Task: find the biaxial strain in the (0001) plane at which the density of WMo3Te6Se2 (P3m1) reaches 7.884 g/cm³, within 0.030 g/cm³. Each trial is an r2SCAN+rVV10 calculation in VASP 6.6.1. Keep in mind that calculations are possible at -2.4, -1.2, 0, +1.2 and +2.4 % only.

The first run, at +1.2 %, gives 7.761 g/cm³.

So far the result is too low, and it is known that stretching a crystal usually lowers its density. The search therefore continues with -1.2 % and obtains 8.045 g/cm³.

Next, a linear estimate from the last two runs gives about +0.2 %, so the run is made at 0 %. It gives 7.900 g/cm³.

The target of 7.884 g/cm³ is now met within the tolerance, and the search is complete.